Problem: at which pressure does the isotopically pure lattice thermal conductivity at 300 K of AlCuO2 (R-3m) reach 62 W/(m K), within 2 W/(m K)? We answer this with PBEsol calculations in VASP. Calculations are available only at the following settings: 0, 4, 8, 12 and 16 GPa.

At 4 GPa, the first result is 71 W/(m K). This is too high. With one point we cannot tell which way to go, so a second run is made at 0 GPa. It gives 61 W/(m K).

Since this result is within the tolerance of the target, no further run is needed. Between the runs, an interpolation puts exactly 62 W/(m K) at roughly 0.40 GPa.